Using r2SCAN in VASP, we calculate the effective hole mass of one candidate at a time, looking among 8 crystals with the zinc-blende structure for one that gives 0.37 mₑ within 0.01 mₑ.

The following table collects the band gap of each candidate from earlier calculations.

| candidate | band gap (eV) |
|---|---|
| BP | 1.4 |
| AlN | 3.9 |
| BeSe | 3.1 |
| SiC | 1.7 |
| AlP | 1.9 |
| InP | 1.0 |
| MgTe | 3.1 |
| GaP | 1.9 |

Earlier results tell us something helpful about crystals with the zinc-blende structure: those with a larger band gap mostly have a larger effective hole mass. We let this guide the search. First up is GaP, for which we obtain 0.22 mₑ. Since the value falls short, we look for a larger band gap. BeSe has 3.1 eV, and its result is 0.37 mₑ. This lies within the tolerance, so the search ends with this crystal.